# In2O3 (Ia-3): the pressure that gives a wanted band gap

At which pressure does the band gap of In2O3 (Ia-3) reach 1.02 eV, within 0.02 eV? Calculations with PBE in VASP answer this. We can run at 0, 3, 6, 9 and 12 GPa and at no other setting.

A first calculation at 0 GPa yields 0.91 eV. Since the first run was already at an end of the range and came out too low, all remaining settings lie on one side. 6 GPa is next and gives 1.12 eV. A straight line through the last two runs reaches the target near 3.1 GPa. The nearest available setting, 3 GPa, gives 1.02 eV. This lies close enough to the target of 1.02 eV, and the search is complete after three runs.